Goal for ScInN2 (R-3m): find the strain along [1-100] under uniaxial stress that gives a density of 6.265 g/cm³, to within 0.008 g/cm³. Runs are done in the unnamed code at the PBE level. The available settings are 0, +1.5, +3 and +4.5 %, and no others can be run.

Starting at +4.5 %, the calculation gives 6.204 g/cm³. Stretching a crystal usually lowers its density. With the value too low, that points to +1.5 % as the next setting. Result: 6.314 g/cm³. Straight-line estimate: +2.8 %. The run at +3 %, nearest to it, yields 6.260 g/cm³. Close enough to 6.265 g/cm³. Stopped after three runs.